Tuning the change in volume per atom of Co3NiSi8 (Pm-3m) by varying the pressure

Using SIESTA 5.4.2 with PBE, we search for the pressure at which the change in volume per atom of Co3NiSi8 (Pm-3m) equals -5.8 % within 0.3 %. The runs are restricted to 4, 8, 12 and 16 GPa, and no other settings can be used.

We start at 16 GPa, which gives -7.5 %.
At the extreme setting the value is too low. With no setting further out to try, the search has to continue on the opposite side, and 12 GPa is the next candidate. Its result is -5.9 %.
The target of -5.8 % is met within the tolerance, and the search ends here.